# Mean nearest-neighbour distance of BiAsPI (P3m1) as a function of pressure

The aim is to find the pressure at which BiAsPI (P3m1) has a mean nearest-neighbour distance of 2.8397 Å within 0.0010 Å, using PBE+D3 calculations in CP2K 2026.2. Runs are available only at 0, 0.5, 1 and 2 GPa.

The search starts at 0 GPa, where the value is 2.8506 Å.
Because pressure usually brings the atoms closer together, a value that is too high calls for a move toward 0.5 GPa. That run gives 2.8449 Å.
From the last two runs, a straight line places the target at roughly 0.96 GPa, so the nearest available setting, 1 GPa, is run next and gives 2.8396 Å.
The search is complete after three runs, since this value is within the tolerance.